At which pressure does the effective electron mass of CS2 (rutile) reach 0.85 mₑ, within 0.01 mₑ? We answer this with a series of rVV10 calculations in Quantum ESPRESSO 7.5. Only the settings 0, 0.5, 1, 1.5 and 2 GPa were available for the calculations, and any answer must be drawn from them.

At 0 GPa, the initial run gives 1.02 mₑ. With the first run at a limit of the range and its value too high, the search could move in one direction only. It turned next to 0.5 GPa, and the result was 0.94 mₑ. Drawing a straight line through the last two results places the target near 1.06 GPa. The run at 1 GPa, the nearest possible setting, gives 0.89 mₑ. Following a linear estimate of about 1.40 GPa from the last two runs, we take the closest available setting, 1.5 GPa, which gives 0.85 mₑ. This lies within the tolerance, so the search ends here.